The aim is to find the biaxial strain in the (001) plane at which W7Mo (C2/m) has a volume per atom of 15.40 Å³, within 0.05 Å³. Method: EAM in LAMMPS 22 Jul 2025. Calculations can be done at -2.4, -1.2, 0, +1.2 and +2.4 % and at no other setting.

At 0 % the result is 15.87 Å³. The current value is too high. It is known that stretching a crystal usually gives it more volume. This points to -1.2 %, and the run there gives 15.64 Å³.

By a straight line through the last two points, the target lies at about -2.5 %. -2.4 % is the nearest setting and gives 15.43 Å³. Close enough to the target. Search finished after three runs.